The density of AlGa3O6 (Cm) is to be brought to 5.28 g/cm³, within 0.01 g/cm³. The required biaxial strain in the (100) plane is found by runs with MACE-MPA-0, done in MACE 0.3.16. Runs are possible only at -2.4, -1.6, -0.8 and 0 %.

First, 0 % is tried. It gives 5.17 g/cm³.
The present value is too low. The side to search is set by a known relation: stretching a crystal usually lowers its density. Accordingly -0.8 % is used. It yields 5.21 g/cm³.
By a linear estimate, about -2.20 % is needed. This is rounded to -2.4 %. There, 5.28 g/cm³ is obtained.
This is within the tolerance, and the search ends.